**Finding a crystal with a chosen maximum zone-centre phonon frequency without LO shift among crystals that contain potassium**

There are 14 crystals that contain potassium to choose from. We look for one with a maximum zone-centre phonon frequency without LO shift of 814.3 cm⁻¹, within 30.0 cm⁻¹. The maximum zone-centre phonon frequency without LO shift is calculated with PBE in VASP, one candidate at a time. Earlier calculations give the bulk modulus of every candidate. These values are listed below.

```
candidate          structure  bulk modulus (GPa)
KTlI2                  P-3m1                  12
KCdF3       cubic perovskite                  56
CsKBr2                  R-3m                  12
KLaTi2O6               Fm-3m                 176
CsKF2                 P4/mmm                  24
KTlBr2                 P-3m1                  15
Rb3K3Cu2O2             P-4m2                  15
K2InTl                 F-43m                  14
K2SiF6                 Fm-3m                  20
CsKICl                   R3m                  11
KAg2PS4                I-42m                  37
K5PS4Cl2                Amm2                  13
KNaHI                   P4mm                  12
K2Ca2BiAs               P4mm                  19
```

We know something about crystals that contain potassium from earlier results. Their bulk modulus and maximum zone-centre phonon frequency without LO shift mostly rise together. So a candidate with a higher bulk modulus likely has a higher maximum zone-centre phonon frequency without LO shift.

The first calculation is for CsKBr2. It gives 107.8 cm⁻¹. Too low. We move to a higher bulk modulus and choose KLaTi2O6 (176 GPa). The result is 804.2 cm⁻¹. The tolerance is met. We have found the crystal we were looking for.